## Which share of Li replaced by Mg gives Li (bcc) the required density

PBEsol calculations in Quantum ESPRESSO locate the share of Li replaced by Mg that gives Li (bcc) a density of 1.807 g/cm³, within 0.050 g/cm³. The available runs cover 0, 12.5, 62.5, 87.5 and 100 % and no settings in between.

We start at 62.5 % and obtain 1.430 g/cm³. The value falls short of the target. A single run gives no direction, so we try 12.5 % next and get 0.752 g/cm³.

The straight line through the two latest runs hits the target at about 90 %. We take 87.5 %, the nearest setting, and obtain 1.676 g/cm³. The linear estimate from the last two runs puts the target near 98 %. We run the closest setting, 100 %, and get 1.798 g/cm³. The result lies within the tolerance, which ends the search after four runs.